Determination of the biaxial strain in its plane at which MoTeSe (single layer) attains a specified band gap

The question considered is which biaxial strain in its plane brings the band gap of MoTeSe (single layer) to 1.10 eV, with a tolerance of 0.01 eV. It is answered by PBE calculations in CP2K 2026.2. Results exist for the settings 0, +1.2, +2.4 and +3.6 % only. Intermediate settings were not computed.

At +1.2 %, the initial calculation yields 1.04 eV. Being too low, the result calls for a second run. With no direction known from one run, +3.6 % is chosen, giving 0.81 eV. The direction of the last step was wrong, so 0 % is tried next, with a result of 1.10 eV. This value lies within the tolerance of the target, and the search stops after three runs.